I wanted to know at which pressure the density of GaAs (zinc blende) would come to 5.22 g/cm³, within 0.01 g/cm³. This was worked out with PBE+D3 calculations in Quantum ESPRESSO. Calculations could be done only for the settings 0, 0.5, 1, 1.5 and 2 GPa, and no values between or beyond these were available.

The search began at 0 GPa, with a result of 5.18 g/cm³. At this point the value was too low. From physics, pressure raises the density. Following this, 0.5 GPa was run next and gave 5.21 g/cm³. As this was close enough to 5.22 g/cm³, the search was finished.